## Finding the strain along [100] under uniaxial stress at which Zn4Si2GeSnN8 (P1) has the desired effective hole mass

The aim is to find the strain along [100] under uniaxial stress at which the effective hole mass of Zn4Si2GeSnN8 (P1) comes to 0.669 mₑ, within 0.004 mₑ. Calculations with PBE in VASP are used for this. Runs can be carried out at the following settings only: -3, -2, -1 and 0 %.

The first run, at -1 %, gives 0.655 mₑ. This is too low. One run does not show which direction to take, so a second run is made at 0 %. It gives 0.627 mₑ. The change moved away from the target. A run on the other side, at -2 %, gives 0.670 mₑ. The result lies within the tolerance of the target value, so the search is complete after three runs. Interpolating between the runs gives about -1.93 % for a value of exactly 0.669 mₑ.